Here we search 14 crystals of space group R-3m for a Debye temperature of 348.34 K, allowing 20.00 K either way. Every calculation is a PET-OMAD-S run in UPET, made for one candidate before moving on.

From earlier calculations, the volume per atom of each candidate is already known, as listed below.

| candidate | volume per atom (Å³) |
|---|---|
| Li4AgCl5 | 17.10 |
| CuIr | 12.93 |
| Zr2TiB6 | 9.56 |
| CaSi2 | 21.87 |
| Hf2SiC | 15.26 |
| K3Cu3P2 | 22.42 |
| Lu2HfB6 | 10.31 |
| ZrMoN2 | 10.71 |
| SiPb3S8 | 23.28 |
| ZnGeN2 | 9.47 |
| K4CdP2 | 35.02 |
| Si2Ge3SnN8 | 9.91 |
| MgGeO2 | 11.22 |
| Ta2MoB6 | 8.90 |

For crystals of space group R-3m, earlier results indicate that the Debye temperature is mostly lower where the volume per atom is larger. We let this steer the search. Take Li4AgCl5 first. Its calculated Debye temperature is 309.96 K. Since the value is too low, we choose Hf2SiC, with a smaller volume per atom of 15.26 Å³, and obtain 358.23 K. This is the crystal we were looking for, so the search ends here.